The question here is the share of Cs replaced by K at which the lattice parameter c of CsAgO (I4/mmm) comes to 5.720 Å, within 0.030 Å. It is answered by calculations with PBEsol in VASP 6.6.1. Calculations can be done at 0, 25, 50, 75 and 100 % and at no other setting.

The first run, at 25 %, gives 6.056 Å.

The result exceeds the target, and a single run gives no direction. A second run at 50 % yields 5.918 Å.

A linear estimate from the last two runs puts the target at about 86 %. The nearest available setting, 75 %, gives 5.725 Å.

This is within the tolerance, and the search ends.